I want to know at what share of S replaced by Se the electronic permittivity of ZnS (zinc blende) comes to 7.1, within 0.1, and I determine this from PBEsol calculations run in VASP. I can run the calculation at 0, 25, 50 and 75 % and at no other setting.

At 50 % the result is 6.7. The value is below the target. With only one point I cannot tell which way to move, so I ran a second calculation at 25 %, which gives 6.4. A straight line through the last two runs reaches the target at about 83 %. The nearest available setting is 75 %, which gives 7.1. That is within tolerance, so I stopped there.

All runs from the steps above appear below in chronological order.

```
share replaced (%)  electronic relative permittivity
50                                               6.7
25                                               6.4
75                                               7.1
```